At what biaxial strain in the (0001) plane does the minimum direct gap of GaAlN2 (R-3m) reach 2.80 eV, within 0.03 eV? Calculations with PBEsol in VASP 6.6.1 answer this. The available settings are -2, -1, 0, +1 and +2 %. No others can be computed.

A first calculation at +1 % gives 2.59 eV. The result lies below the target. Which way to move is not yet clear, so a second run follows at +2 %. It gives 2.38 eV. Assuming a straight line through the last two runs, the target falls at about 0.0 %. The nearest setting, 0 %, gives 2.79 eV. Close enough to the target of 2.80 eV. The search ends after three runs.